At what strain along [0001] under uniaxial stress does ZnTe (wurtzite) reach a basal-plane lattice thermal conductivity at 300 K of 18.09 W/(m K), to within 0.06 W/(m K)? Calculations with PBEsol in GPAW 26.7.0 can settle this. For this one, runs can be done at 0, +0.8, +1.6 and +2.4 % and nowhere in between.

I started at 0 %, which gives 18.19 W/(m K). Too high on the first try, and that try was already at one end of the range. So the remaining candidates all lie on one side, and the next run uses +1.6 %, giving 17.49 W/(m K). With the target bracketed by 0 % and +1.6 %, the next step is +0.8 %, which gives 18.05 W/(m K). The result is within the tolerance around the target, which ends the search after three runs. For exactly 18.09 W/(m K), interpolation between the runs gives about +0.571 %.